For Ta2O5 (Cm), which strain along [001] under uniaxial stress brings the band gap to 4.87 eV, give or take 0.01 eV? We find out by running HSE06@PBE in GPAW 26.7.0. The structures used here had already been relaxed with PBE. Only the settings 0, +1.5, +3 and +4.5 % can actually be computed here.

A first run at 0 % comes out at 4.90 eV. We started at the edge of the range and landed too high. From here the search can only go one way, so we try +3 %. This gives 4.82 eV. Drawing a straight line through the last two results, we expect the target at about +1.1 %. At +1.5 %, the nearest setting we can use, the result is 4.87 eV. That is within the tolerance, so the search ends here after three runs.

For reference, every run from this section is collected in the following table, from first to last.

| strain (%) | band gap (eV) |
|---|---|
| 0 | 4.90 |
| 3 | 4.82 |
| 1.5 | 4.87 |